### Which of the crystals of space group R32 has the wanted formation energy

This page tracks a search among 12 crystals of space group R32. The goal is a formation energy of -2.8748 eV/atom, give or take 0.0900 eV/atom. Candidates are calculated one by one with PBE in Quantum ESPRESSO. The volume per atom of every candidate is already known from earlier calculations. Here they are.

| candidate | volume per atom (Å³) |
|---|---|
| BaZrAl2O6 | 11.2 |
| Sc2PbB2O7 | 17.1 |
| LaSn2PbO6 | 14.7 |
| SrSc2NbO6 | 13.1 |
| AlBiO3 | 12.5 |
| SrZrAl2O6 | 10.5 |
| AlInS3 | 20.1 |
| LaYGa2O6 | 11.8 |
| CaZrAl2O6 | 10.1 |
| LaTi2BiO6 | 12.4 |
| YScAl2O6 | 10.0 |
| Ta3Nb3Sb2 | 18.5 |

Earlier results for crystals of space group R32 show a trend. Those with a larger volume per atom mostly have a higher formation energy. We use this to guide the choice.

For Ta3Nb3Sb2, the first candidate, we get -0.1857 eV/atom.

Too high. We move to a smaller volume per atom and try YScAl2O6 (10.0 Å³). The result is -3.2016 eV/atom.

The last two results suggest, by a straight line, a volume per atom of about 10.9 Å³. Among those left, BaZrAl2O6 is nearest with 11.2 Å³. It yields -2.8376 eV/atom.

This is the crystal the search was after. It took three runs to find it.